**Search among crystals that contain lanthanum for a target formation energy**

This section describes how I searched 12 crystals that contain lanthanum for a formation energy of -1.5126 eV/atom (within 0.0900 eV/atom), computing the formation energy for each candidate in turn with PBEsol in VASP.

The mean nearest-neighbour distance of each candidate is known from earlier calculations and is listed below.

```
candidate,structure,mean nearest-neighbour distance (Å)
LaIn2Ni,Cmmm,2.74
La2CrSnO6,P4/mmm,2.11
La2AlRuO6,Fm-3m,2.04
LaAl2Ag,P4/nmm,2.99
La4Pt3O10,I4/mmm,2.16
LaLuCO,R3m,2.45
LaCuO3,cubic perovskite,2.07
CsLaTa2O6,Fm-3m,2.20
LaScO3,I4/mcm,2.14
La4As3P,Pm-3m,3.04
LaSc2N3,P-3m1,2.33
La2NiCuSb4,P-4m2,2.87
```

For crystals that contain lanthanum, earlier calculations show that the formation energy mostly rises with the mean nearest-neighbour distance: a larger mean nearest-neighbour distance usually comes with a higher formation energy. This guided my choice.

For the first candidate, LaScO3, the calculation gives -3.5925 eV/atom. Because this is too low, I picked La2NiCuSb4 next, with a larger mean nearest-neighbour distance (2.87 Å). The calculation yields -0.7715 eV/atom. The last two results, joined by a straight line, point to a mean nearest-neighbour distance of about 2.68 Å. Among those left, LaIn2Ni is closest, at 2.74 Å. It yields -0.4535 eV/atom. Contrary to expectation, LaIn2Ni ends up further from the target, a reminder that the mean nearest-neighbour distance is not all that counts. I continued from this point. Since the result exceeds the target, the next candidate has a smaller mean nearest-neighbour distance. I took LaSc2N3 (2.33 Å) and obtained -1.7157 eV/atom. A linear estimate from the last two points gives a mean nearest-neighbour distance of about 2.40 Å, so I chose LaLuCO, whose mean nearest-neighbour distance of 2.45 Å is the nearest among the remaining candidates. This gives -1.5967 eV/atom. The search therefore ends here, with this crystal as the one sought.